I want to know at which pressure the density of Li3SeS2 (P4/mmm) comes to 3.34 g/cm³, within 0.04 g/cm³. To find out, I run PBE calculations in Quantum ESPRESSO. For this question, I am limited to 0, 5, 10, 15 and 20 GPa.

A run at 0 GPa comes first, and it yields 2.85 g/cm³. My result is too low at this point. Since pressure raises the density, the next setting should be 5 GPa. It gives 3.11 g/cm³.

A linear estimate based on the last two runs gives about 9.4 GPa. Since 10 GPa is the nearest setting available, I run it and find 3.32 g/cm³. This is within the tolerance, so the search ends here.